### Step by step: choosing the share of Te replaced by Se for a wanted transverse speed of sound in CdCu2SiTe4 (Aem2)

We searched for the share of Te replaced by Se at which CdCu2SiTe4 (Aem2) had a transverse speed of sound of 1.744 km/s, allowing a deviation of 0.008 km/s. All runs used PET-MAD-S 1.6 in UPET. We restricted ourselves to 12.5, 62.5, 87.5 and 100 %, because no calculations could be carried out at any other setting.

We began with a run at 100 %, which gave 1.904 km/s.

We had started at one end of the range, and the result there was already too high. Because no setting lay further out on that side, the search could only continue in the other direction. The next run used 87.5 % and returned 1.871 km/s.

From the last two points, a straight line gave about 39 % for the target. The nearest available setting was 62.5 %. It gave 1.773 km/s.

We had moved the right way but not far enough. The next run, further on at 12.5 %, gave 1.743 km/s.

That result fell within the tolerance of the target, and we ended the search after four runs.

The following table summarizes each run described above, from the first to the last.

| share replaced (%) | transverse speed of sound (km/s) |
|---|---|
| 100 | 1.904 |
| 87.5 | 1.871 |
| 62.5 | 1.773 |
| 12.5 | 1.743 |